**Which of the crystals that contain selenium has the wanted density**

The task is to find, among 12 crystals that contain selenium, one whose density is 4.386 g/cm³ to within 0.100 g/cm³. Each candidate is calculated separately with PBE in the unnamed plane-wave code. Each candidate's mean atomic mass is already available, as the table shows.

| candidate | structure | mean atomic mass (u) |
|---|---|---|
| Cd2Hg2Te3Se | R3m | 136 |
| MgPb2TeSe2 | Immm | 121 |
| CdHg5Se5S | Pm | 129 |
| Co2SeS | P-6m2 | 57 |
| ErTlTeSe | R3m | 145 |
| BaHgSeO | Pm | 108 |
| ZrHfTi2Se8 | Amm2 | 83 |
| VMnB2Se6 | R-3 | 60 |
| ZnAlInSe4 | I-4 | 75 |
| Na3TaSe4 | I-43m | 71 |
| Ba4Cu2Se3O3 | Cm | 80 |
| MgSe | P6_3mc | 52 |

Among crystals that contain selenium, a higher mean atomic mass mostly goes with a higher density, according to earlier results. We use this to choose the next candidate.

The first candidate is BaHgSeO, with a density of 7.132 g/cm³. Too high. A lower mean atomic mass should help, so the next candidate is MgSe, with a mean atomic mass of 52 u. It gives 3.183 g/cm³. The linear estimate from the last two results is a mean atomic mass of about 69 u. Of the crystals left, Na3TaSe4, at 71 u, is nearest, and it gives 4.407 g/cm³. Its value matches the target of 4.386 g/cm³ within the tolerance, and the search stops after three runs.